The task is to find, among 13 crystals that contain oxygen, one with a volume per atom of 11.43 Å³, within 0.20 Å³. Candidates are calculated one by one with MACE-MPA-0+D3(BJ) in MACE 0.3.16. The mean atomic mass is known for all of them. It is listed below.

| candidate | mean atomic mass (u) |
|---|---|
| ZnCdSi2O6 (R3) | 33.0 |
| CaMgO2 (R-3m) | 24.1 |
| BaTiAl2O6 (P4/mmm) | 33.5 |
| ZrTiO4 (I4_1/amd) | 33.8 |
| Hf2TiSnO8 (I-42m) | 54.3 |
| SnSiO4 (I4_1/amd) | 35.1 |
| YGaPbO4 (I4mm) | 61.4 |
| ZrHfPb2O6 (Amm2) | 78.0 |
| Na4Zn2GeSnO8 (P-1) | 33.9 |
| Hg2GeO4 (Fddd) | 76.8 |
| ZnSn3O4 (I4mm) | 60.7 |
| TiZnO3 (R3c) | 32.2 |
| Ce2HfO6 (P-3m1) | 61.6 |

Earlier results for crystals that contain oxygen show a trend. Those with a higher mean atomic mass mostly have a larger volume per atom. This guides the choice.

1. For ZrTiO4, the first candidate, the calculation gives 12.52 Å³.
2. The last result is too high. So a crystal with a lower mean atomic mass is next: CaMgO2, with 24.1 u. It gives 11.46 Å³.

This is the crystal that was sought.